Question: at which biaxial strain in the (001) plane does the density of TaNbO5 (Pmc2_1) reach 4.95 g/cm³, within 0.01 g/cm³? Calculations with r2SCAN in VASP 6.6.1 are used to find out. Runs can be done only at -2.25, -1.5, -0.75 and 0 %.

Run 1, at 0 %, yields 4.87 g/cm³. Current value too low. As stretching a crystal usually lowers its density, -1.5 % is the setting to try now. It gives 5.02 g/cm³.

Drawing a straight line through the two latest results points to roughly -0.80 %. At -0.75 %, the nearest setting, the value is 4.95 g/cm³. Target reached, and the search ends after three runs.